Which of the 9 crystals of space group I-42m has a maximum zone-centre phonon frequency without LO shift of 178.93 cm⁻¹? A result within 20.00 cm⁻¹ is accepted, and the maximum zone-centre phonon frequency without LO shift is obtained for each candidate separately from r2SCAN calculations in the unnamed plane-wave code. Earlier calculations provide the mean nearest-neighbour distance for every candidate, as given in the following table.

| candidate | mean nearest-neighbour distance (Å) |
|---|---|
| Al4SbAsP2 | 2.44 |
| MgCu2SnS4 | 2.34 |
| Na3PO4 | 1.83 |
| Ga4SbAsP2 | 2.43 |
| CdAg2SnTe4 | 2.79 |
| In4SbAsP2 | 2.62 |
| Mn2GaAgTe4 | 2.69 |
| HfZnCu2Se4 | 2.44 |
| Zr2HfSnO8 | 2.04 |

The selection is guided by earlier results for crystals of space group I-42m, in which a larger mean nearest-neighbour distance mostly accompanies a lower maximum zone-centre phonon frequency without LO shift.

The first candidate is In4SbAsP2, and its maximum zone-centre phonon frequency without LO shift is found to be 302.87 cm⁻¹. Since the result exceeds the target, the next candidate should have a larger mean nearest-neighbour distance. CdAg2SnTe4 is chosen (2.79 Å), and 181.99 cm⁻¹ is obtained. This result is within the tolerance of the target, so the search among the crystals is complete.